# A search among crystals that contain aluminium for a given formation energy

The task is to find, among 12 crystals that contain aluminium, one with a formation energy of -2.69 eV/atom ± 0.10 eV/atom. Candidates are calculated one by one with SevenNet-l3i5 in SevenNet.

The candidates and their mean nearest-neighbour distances from earlier calculations are listed in the table.

```
candidate              mean nearest-neighbour distance (Å)
AlCuTe2 (I-42d)                                      2.613
Y2Mn2AlSb (Amm2)                                     2.766
NbAlO4 (C2/m)                                        1.883
AlGa4SbAsP3 (Cm)                                     2.421
CrAlFe2 (Heusler)                                    2.455
AlIn3Bi4 (P-43m)                                     2.882
ScAlO3 (R-3c)                                        1.931
AlGa2BAs2N2 (Pc)                                     1.874
AlGaCu (half-Heusler)                                2.511
TiAlWMo (F-43m)                                      2.731
NbAlO4 (P2_12_12)                                    1.944
YAlGa2N4 (R3m)                                       2.152
```

Earlier results on crystals that contain aluminium give a trend. Where the mean nearest-neighbour distance is larger, the formation energy is mostly higher. The choice of candidate follows it.

1. The first candidate is AlCuTe2. Its formation energy comes out at -0.36 eV/atom.
2. That is too high. The next candidate has a smaller mean nearest-neighbour distance. It is NbAlO4 (C2/m), at 1.883 Å, and it gives -2.76 eV/atom.

This crystal is the one sought. No further candidates need checking.